At what biaxial strain in the (0001) plane does the band gap of Al2CS (R3m) come to 0.70 eV, to within 0.02 eV? I looked for it with PBEsol, run in CP2K. The settings available to me are -3.6, -2.4, -1.2 and 0 %, and nothing in between.

I started at 0 %. That gives 0.78 eV. My first run sat at the very end of the available settings. Its value came out too high. So the search can only move in one direction. I ran −1.2 % next. The result is 0.69 eV. That is close enough to the target of 0.70 eV, and I stopped there.